We look among 9 elemental crystals for one with a shear modulus of 17.72 GPa, within 4.00 GPa. The candidates are calculated one after the other with AM05, using SIESTA 5.4.2. The table below lists the mean nearest-neighbour distance of each candidate, taken from earlier calculations.

```
candidate      mean nearest-neighbour distance (Å)
Si (I4_1/amd)                                2.479
Mg (fcc)                                     3.175
Sc (bcc)                                     3.148
Na (bcc)                                     3.625
Mo (bcc)                                     2.711
Co (fcc)                                     2.449
Te (P3_221)                                  2.941
Sn (P6_3/mmc)                                2.847
Ag (fcc)                                     2.877
```

Within elemental crystals, earlier calculations suggest that a larger mean nearest-neighbour distance usually comes with a lower shear modulus. That tendency guides which candidate is tried next.

1. First, Sn is calculated, giving 23.93 GPa.
2. That is too high, so the next candidate is a crystal with a larger mean nearest-neighbour distance: Ag, whose mean nearest-neighbour distance is 2.877 Å. It gives 33.86 GPa.
3. Here the rule of thumb fails, as Ag is further from the target. Since mean nearest-neighbour distance is not all that counts, we proceed with the search. As the result lies above the target, the next choice is Te, with a larger mean nearest-neighbour distance of 2.941 Å. It gives 20.53 GPa.

The result fits the target, so this is the crystal in question. In all, three runs were made.